### Selection by band gap within a set of crystals that contain selenium

The goal is to find, among 14 crystals that contain selenium, a crystal with a band gap of 3.15 eV. A deviation of 0.10 eV is accepted. The band gap of each candidate is computed separately with G0W0@LDA in ABINIT 10.8.3. The crystal structures were relaxed beforehand with r2SCAN.

The known mean atomic mass of each candidate is given in the following table.

\begin{tabular}{lrr}
\hline
candidate & structure & mean atomic mass (u) \\
\hline
CsNaSe & half-Heusler & 78 \\
ZnSe & zinc blende & 72 \\
RbNaSe & half-Heusler & 62 \\
K3SeF & Pm-3m & 43 \\
SrSe & rock salt & 83 \\
KNaSe & half-Heusler & 47 \\
Zn3SeS2 & P3m1 & 57 \\
SnSeS & Cc & 77 \\
K2Se & antifluorite & 52 \\
Cd3SeS2 & P3m1 & 80 \\
PbSe & rock salt & 143 \\
Rb2Se & antifluorite & 83 \\
KNbSe3 & R3m & 74 \\
Ca2MgSe3 & P-3m1 & 57 \\
\hline
\end{tabular}

The choice of candidates follows a trend seen in earlier results for crystals that contain selenium. In these, a higher mean atomic mass usually comes with a smaller band gap.

The calculation for K2Se comes first. It yields 3.57 eV.

This is too high. A crystal with a higher mean atomic mass is next: RbNaSe, with 62 u. It gives 3.08 eV.

This crystal meets the requirement. The search ends after two runs.